Our candidates are 11 point defects in crystals that contain zirconium. The goal is a defect formation energy of 3.98 eV, within 0.30 eV. Each calculation uses MACE-MPA-0 in MACE and covers one crystal.

Here is the outward shift of the neighbours of each candidate, as found in earlier calculations.

\begin{tabular}{lrrr}
\hline
candidate & crystal structure & defect & mean outward shift of neighbours (Å) \\
\hline
ZrGeTe4 & Cmc2\_1 & Ge-on-Zr antisite, cell of 36 atoms & 0.066 \\
ZrHfSi2O8 & I-4 & Si vacancy (site 2 of 2), cell of 23 atoms & 0.196 \\
ZrTiN2 & P4/mmm & N vacancy (next to 2 Ti and 4 Zr), cell of 31 atoms & 0.044 \\
Zr4O & Pm-3m & Zr vacancy (14-fold site), cell of 39 atoms & 0.016 \\
ZrHf2TiO8 & Pm & O vacancy (site 2 of 8), cell of 23 atoms & 0.082 \\
Ba3ZrHf2O9 & P4/mmm & Ba vacancy (site 1 of 2), cell of 29 atoms & 0.070 \\
ZrCuSiAs & P4/nmm & Zr-on-Si antisite, cell of 32 atoms & 0.101 \\
ZrRu & CsCl type & Ru-on-Zr antisite, cell of 32 atoms & 0.012 \\
Zr3Hf3N4O6 & Cm & O vacancy (site 2 of 6), cell of 31 atoms & 0.158 \\
Zr3Sn & Pm-3n & Zr-on-Sn antisite, cell of 32 atoms & -0.014 \\
ZrHfO4 & P-4m2 & O vacancy (next to 2 Zr), cell of 23 atoms & 0.036 \\
\hline
\end{tabular}

Among point defects in crystals that contain zirconium, a larger outward shift of the neighbours mostly goes with a higher defect formation energy, according to earlier results. That helps us pick the next candidate. The first candidate is the O vacancy in ZrHfO4. Its defect formation energy comes out as 5.68 eV. Too high. The next candidate should have a smaller outward shift of the neighbours. We choose the Ru-on-Zr antisite in ZrRu, whose outward shift of the neighbours is 0.012 Å, and get 4.16 eV. It meets the target within the tolerance. We have found our crystal.